This brief records a search among 10 crystals of space group Pm for a mean nearest-neighbour distance of 1.88 Å (tolerance 0.02 Å). Each candidate is calculated in turn with SevenNet 0.13.0 at the SevenNet-0 level. The table below gives the known mean atomic mass for every candidate.

```
candidate    mean atomic mass (u)
Pt3IrSi3Ge                  116.8
AlGa3As3N                    59.4
MgZn4Hg3S8                   71.5
Ni8Si3Ge5                    57.3
PdPt2IrSi4                  100.1
B6Sb2AsP3                    39.7
Al2GaInO6                    33.5
CoPtIr2Si4                   93.8
Ni3Ag2PdSn2                  92.0
CoNi3Si4                     43.4
```

Among crystals of space group Pm, a higher mean atomic mass has in earlier results mostly gone together with a larger mean nearest-neighbour distance. The search makes use of this tendency.

The first candidate is AlGa3As3N, with a mean nearest-neighbour distance of 2.22 Å. Being too high, the last result points to a lower mean atomic mass. Al2GaInO6, with 33.5 u, is calculated next and gives 1.88 Å. This candidate satisfies the target within the tolerance, which completes the search after two runs.